## Finding a target surface energy among films with (11-20) faces

Among 11 films with (11-20) faces, we look for a surface energy of 2.107 J/m², to within 0.070 J/m², running PET-OMat-S in UPET for one candidate after another.

Earlier calculations give the mean nearest-neighbour distance of each candidate:

\begin{tabular}{lrrr}
\hline
candidate & crystal structure & film & mean nearest-neighbour distance (Å) \\
\hline
AlGa4P5(11-20) & R3m & 5.7 Å & 2.3560 \\
NaFeO2(11-20) & R-3m & 7.6 Å & 2.0623 \\
CaSiGe(11-20) & R3m & 3.9 Å & 2.5619 \\
Cd3TeSe2(11-20) & P3m1 & 9.0 Å & 2.6694 \\
HfTiCN(11-20) & R3m & 6.3 Å & 2.0248 \\
NaCrS2(11-20) & R-3m & 5.3 Å & 2.4296 \\
Al2Ga3Sb2As3(11-20) & R3m & 4.1 Å & 2.4764 \\
SiPbC2(11-20) & P3m1 & 8.5 Å & 2.0048 \\
CoNiPt2Si2(11-20) & R3m & 3.8 Å & 2.2841 \\
VCoNiSi3(11-20) & R3m & 7.6 Å & 2.2987 \\
CrMoCN(11-20) & P3m1 & 7.0 Å & 1.9676 \\
\hline
\end{tabular}

Earlier results for films with (11-20) faces show that those with a larger mean nearest-neighbour distance mostly have a lower surface energy. This guides the choice. The first candidate is AlGa4P5(11-20), and its surface energy comes out as 0.816 J/m². With the value too low, CrMoCN(11-20) is tried next for its smaller mean nearest-neighbour distance of 1.9676 Å. Result: 2.125 J/m². This crystal is the one sought, matching 2.107 J/m². The search ends after two runs.